The band gap of 11 crystals that contain nitrogen is calculated one by one with rev-vdW-DF2 (Quantum ESPRESSO) until one reaches 4.369 eV within 0.200 eV.

Mean nearest-neighbour distance for each candidate, from earlier calculations:

| candidate | mean nearest-neighbour distance (Å) |
|---|---|
| GaB5Sb3N3 (P-6m2) | 1.9857 |
| BaPbC2S2N2Cl2 (Pm) | 1.9749 |
| GaBAsN (P3m1) | 2.0951 |
| GaBN2 (Amm2) | 1.5636 |
| AlB2N3 (R-3c) | 1.5215 |
| BAsN2 (R3m) | 1.7126 |
| GaB3PN3 (P-6m2) | 1.7874 |
| Ga3B3As2N4 (P3m1) | 1.9235 |
| InBPN (P3m1) | 2.0873 |
| BaCSNCl (P2_1/m) | 2.0057 |
| AlH2N (P3m1) | 1.3301 |

For crystals that contain nitrogen, earlier results give a trend: where the mean nearest-neighbour distance is larger, the band gap is mostly smaller. The choice of candidates follows this.

First candidate: Ga3B3As2N4. Band gap: 0.000 eV. Below target, so smaller mean nearest-neighbour distance next: AlH2N, mean nearest-neighbour distance 1.3301 Å, gives 4.483 eV. This crystal fits. No further candidates checked.